Determination of the strain along [001] under uniaxial stress that yields a prescribed volume per atom in GaAs (zinc blende)

At which strain along [001] under uniaxial stress does the volume per atom of GaAs (zinc blende) come to 23.981 Å³, within 0.010 Å³? This is determined below with PBE in GPAW. The settings considered here are restricted to -3, -2, -1 and 0 %.

A first calculation at -3 % gives 23.717 Å³. It is known that stretching a crystal usually gives it more volume. With the current value too low, the calculation was therefore repeated at -2 %, which yielded 23.804 Å³.

A straight line through the last two runs reaches the target at about 0.0 %. The nearest available setting, 0 %, gives 23.986 Å³. The result is therefore sufficiently close to the target of 23.981 Å³, and no further runs were needed.